The aim of this part of the work was to locate the pressure for which the lattice parameter c of ZrSiSe4 (P-4m2) equals 6.77 Å within a tolerance of 0.01 Å. The calculations were carried out with PBEsol in VASP. Since runs are possible only at 0, 1, 2 and 4 GPa, the answer is restricted to these values.

The first calculation, at 0 GPa, gives 6.86 Å. It is known that pressure usually shortens the lattice parameters. As the current result was too high, this pointed to 2 GPa as the next setting, and the run there gave 6.77 Å. The result is thus within the tolerance, and the search concluded after two runs in total.